The task is to find, among 11 crystals that contain calcium, a crystal with a band gap of 3.7 eV, within 0.1 eV. Each candidate is calculated in turn with PBE in GPAW 26.7.0. For each candidate, the mean nearest-neighbour distance is known from earlier calculations and appears below.

| candidate | structure | mean nearest-neighbour distance (Å) |
|---|---|---|
| CaCdSeS | Pmm2 | 2.653 |
| CaZrAl2O6 | R32 | 1.954 |
| CaCuSO | Pmmm | 2.264 |
| Ca2CdPd | Amm2 | 2.999 |
| CaZn2P2 | P-3m1 | 2.543 |
| CaTl3 | Cu3Au type | 3.449 |
| CaMnBi2 | P4/nmm | 3.060 |
| Ca2ZrTiO6 | Pmm2 | 2.005 |
| CaMgZnO3 | P3m1 | 2.029 |
| CaTiO3 | R3m | 1.986 |
| CaMnPb2 | I4/mmm | 3.038 |

For crystals that contain calcium, earlier results suggest a simple guide: a larger mean nearest-neighbour distance usually comes with a smaller band gap.

The first candidate is CaMnBi2, with a band gap of 0.0 eV. We need to go up, so we try a smaller mean nearest-neighbour distance: CaZrAl2O6 at 1.954 Å, which gives 3.7 eV. This crystal is the one we were looking for, and the search stops here.